The uniaxial stress of Y2InPdSn4 (P4/mmm) should come to -2.1 GPa (tolerance 0.3 GPa). The strain along [110] under uniaxial stress is varied, and each setting is calculated with PBEsol in VASP. Runs can be done only at -3, -1.5, +1.5 and +3 %.

Run 1, at +3 %, yields 1.9 GPa.
So far the value is too high. Known from physics: more stretching needs more tensile stress. Next run uses -1.5 % and gives -1.2 GPa.
On a linear estimate the target lies at about -2.8 %. The closest setting that can be run is -3 %: -2.8 GPa.
Result: no setting found. The target, -2.1 GPa, lies between what -3 % and -1.5 % give. These two are neighbours and both fall outside the tolerance. Of the two, -3 % is closer, at -2.8 GPa. A linear estimate places the target near -2.3 %.